Which crystal has a minimum direct gap of 2.1 eV, within 0.1 eV? There are 12 crystals that contain selenium to choose from. We calculate the minimum direct gap for one at a time, with r2SCAN+D4 in the unnamed code. The mean atomic mass is known in advance for each crystal. Here are the values.

| candidate | structure | mean atomic mass (u) |
|---|---|---|
| Zn2Cd2SeS3 | R3m | 66.3 |
| Cd5SeS4 | R3m | 76.9 |
| Ga3InTeSe3 | P3m1 | 86.1 |
| SiSe2 | C222_1 | 62.0 |
| Mg5SeS4 | R3m | 32.9 |
| MgSbSe3 | R-3 | 76.6 |
| GaCuSe2 | I-42d | 72.8 |
| Mg3Zn2CdSe6 | P31m | 65.8 |
| AlAgSe2 | I-42d | 73.2 |
| InSe | R3m | 96.9 |
| Ba4Cu2Se3O3 | Cm | 80.1 |
| Sb2TeSeS | R3m | 96.4 |

What do earlier results tell us? For crystals that contain selenium, the minimum direct gap is mostly smaller when the mean atomic mass is higher. We pick candidates with this in mind. First we calculate Cd5SeS4. This gives 1.2 eV. We are too low. A crystal with a lower mean atomic mass should help. Mg3Zn2CdSe6 has 65.8 u and gives 2.2 eV. This matches the target of 2.1 eV, so this crystal is the answer.